Screening sheets that contain sulfur for a crystal with a given electron affinity

Among 14 sheets that contain sulfur, we look for an electron affinity of 4.4 eV, within 0.1 eV, by computing one candidate at a time with PBE+D3(BJ) in VASP.

We list the band gap of all candidates, taken from earlier calculations, in the table below.

| candidate | form | band gap (eV) |
|---|---|---|
| In2S3 | turned 180°, S over S | 1.0 |
| HfTiSe2S2 | single layer | 0.0 |
| ZrSnS4 | single layer | 0.3 |
| GeSnS4 | single layer | 1.0 |
| ZrSn2S6 | 2 layers | 0.9 |
| HfS2 | parallel, S over S | 1.1 |
| WMo3S8 | single layer | 1.8 |
| ZrHfS4 | single layer | 1.1 |
| Zr2HfSnS8 | 2 layers | 0.8 |
| NbReMo2S8 | single layer | 1.2 |
| Pt3SnS8 | 2 layers | 0.9 |
| ZrHf2SeS5 | 2 layers | 0.8 |
| MoS2 | single layer | 1.8 |
| Sb4Se5S | 2 layers | 0.8 |

The choice of candidates follows a trend seen in earlier results for sheets that contain sulfur. In these, a larger band gap usually comes with a smaller electron affinity.

ZrHf2SeS5 comes first, with a calculated electron affinity of 5.2 eV. To bring the value down, we move to NbReMo2S8, which has a larger band gap (1.2 eV). Its result is 4.4 eV. This makes it the crystal sought, and the search stops here.